The task is to find, among 11 crystals that contain silicon, a crystal with a minimum direct gap of 0.859 eV, within 0.200 eV. Candidates are calculated one at a time with PW91 in Quantum ESPRESSO. The geometries used here had been relaxed with PBE. The mean atomic mass of each candidate is already known and is listed below.

```
candidate	mean atomic mass (u)
Si2Ge3SnN8 (Pm)	36
Si4SnC5 (R3m)	29
Si4PbC5 (R3m)	38
MgZnSi2N4 (Pc)	25
TiSiC2 (P6_3mc)	25
ZrHfSi2O8 (I-4)	38
ZrZn4Si2GeN8 (P1)	37
Si3Ge2C5 (P3m1)	29
SiGe (Pmma)	50
Si4Ge5Sn (Cm)	59
SiO2 (P4_12_12)	20
```

As a guide, earlier data on crystals that contain silicon show that the minimum direct gap is mostly smaller for those whose mean atomic mass is higher. For ZrZn4Si2GeN8, the first candidate, the minimum direct gap comes out as 2.749 eV. With the result too high, the search turns to a higher mean atomic mass. SiGe, with 50 u, gives 0.468 eV. The value lies below the target, so Si4PbC5, whose mean atomic mass is lower at 38 u, is calculated next. It gives 0.984 eV. This crystal therefore meets the criterion, and the search stops after three runs.